My goal was to find, among 8 films that contain silicon, one whose work function comes to 5.05 eV within 0.06 eV. I ran r2SCAN calculations in the unnamed code for one candidate at a time.

I already had the mean nearest-neighbour distance of every candidate from previous calculations, listed below.

```
candidate	crystal structure	film	mean nearest-neighbour distance (Å)
NiRuSi2(100)	Pmn2_1	4.5 Å	2.30
BaSi2(11-20)	CdI2 type	4.1 Å	2.68
Co2PdSi6(10-10)	P-3m1	9.8 Å	2.28
ScZr3Hf4Si8(001)	–	12 Å, Sc at the surface	2.54
Hf3Si2(101)	P4/mbm	4.8 Å	2.61
ThRhSi3(100)	I4mm	8.5 Å	2.50
HfTiSi3Ge(100)	–	9 Å, Ge at the surface	2.55
CoIrSiGe(100)	P2_1	18.8 Å	2.36
```

From what we already know about films that contain silicon, a smaller work function usually comes with a larger mean nearest-neighbour distance. That guided the next pick.

For HfTiSi3Ge(100), my first calculation, I got 4.07 eV.

As the last result was too low, the search moved to a smaller mean nearest-neighbour distance and took CoIrSiGe(100) (2.36 Å), giving 4.64 eV.

That was too low. I tried Co2PdSi6(10-10) next, with a mean nearest-neighbour distance of 2.28 Å, which is smaller, and found 5.03 eV.

That makes this the crystal I was after, matching 5.05 eV closely enough.